**Finding the strain along [0001] under uniaxial stress at which Mg14AgSb (P-6m2) reaches a target transverse strain**

Calculations with r2SCAN in VASP were used to determine the strain along [0001] under uniaxial stress at which Mg14AgSb (P-6m2) attains a transverse strain of -0.329 %, within 0.040 %. Within this study, runs can be made at -2, -1, +1 and +2 % and at no other setting.

A first calculation at +1 % results in -0.165 %.

At this stage the result was too high. It is known that a crystal that is stretched in one direction usually shrinks across it, so +2 % was chosen next, giving -0.328 %.

Since this result is within the tolerance, no further runs were needed. In total, the search took two runs.